### Screening of crystals with the zinc-blende structure by effective hole mass

Among 10 crystals with the zinc-blende structure, one with an effective hole mass of 0.179 mₑ, within 0.010 mₑ, was sought. Each candidate was calculated in turn with PW91 in FLEUR MaX-R8.1. The crystal structures had been relaxed with PBEsol beforehand. For each candidate the band gap was known from earlier calculations, as listed in the following table.

```
candidate  band gap (eV)
GaP                 1.58
GaAs                0.43
SiC                 1.40
BeSe                2.64
SnC                 0.78
InP                 0.61
ZnS                 2.19
AlP                 1.60
AlSb                1.23
CdSe                0.56
```

For crystals with the zinc-blende structure, a larger band gap had mostly gone with a larger effective hole mass in earlier results, and this was used to decide which candidate to try. First, InP was calculated: 0.122 mₑ. Since the value fell short of the target, SnC, with its larger band gap of 0.78 eV, was taken next, giving 0.175 mₑ. The crystal sought had been found, after two runs.